## Finding the pressure at which AlIr (CsCl type) reaches a set lattice parameter a

I want the pressure at which AlIr (CsCl type) has a lattice parameter a of 2.996 Å, to within 0.002 Å. The runs are PBE calculations in SIESTA 5.4.2. Runs are possible at 0, 2.5, 5 and 7.5 GPa only, so I have to work with those points.

The first setting I try is 0 GPa. Result: 3.020 Å. The value so far is too high. Since pressure usually shortens the lattice parameters, I moved to 5 GPa, which gives 3.000 Å.

Closer, but not there yet. I go on to 7.5 GPa, which gives 2.990 Å. Between 5 GPa and 7.5 GPa there is no further setting to try. Their results bracket 2.996 Å, but neither falls within the tolerance. I note 5 GPa as the closest, with 3.000 Å, and a linear estimate of about 6.0 GPa for where 2.996 Å would be reached.